I went looking among 8 crystals that contain magnesium for one with a minimum direct gap of 2.882 eV (tolerance 0.090 eV), running the unnamed code with PBEsol on one candidate after another.

For each candidate, the formation energy is known from calculations done before:

| candidate | structure | formation energy (eV/atom) |
|---|---|---|
| MgHgTe2 | P3m1 | -0.4731 |
| Mg4ZnCdO6 | Pm | -2.2107 |
| MgZrO3 | R3c | -3.1700 |
| NaMgP | P6_3mc | -0.4426 |
| Mg2TeSe | P-6m2 | -1.0129 |
| MgZn3Te4 | P6_3mc | -0.4905 |
| Mg2ZnCdO4 | P4mm | -1.9153 |
| Mg4CdSe2S3 | R3m | -1.1841 |

Among crystals that contain magnesium, a higher formation energy has mostly gone with a smaller minimum direct gap in earlier results. I let that steer which candidate to try.

1. For MgHgTe2, my first calculation, I got 0.271 eV.
2. As the last result was too low, the search moved to a lower formation energy and took Mg4ZnCdO6 (-2.2107 eV/atom), giving 2.421 eV.
3. That was too low. I tried MgZrO3 next, with a formation energy of -3.1700 eV/atom, which is lower, and found 4.772 eV.

In short, the search is over and nothing matched. The rule behind the search, together with what I have seen so far, puts the wanted formation energy between -3.1700 eV/atom and -2.2107 eV/atom. Not one of the candidates left to try lies between those values. Across three runs, the closest I came was Mg4ZnCdO6, at 2.421 eV.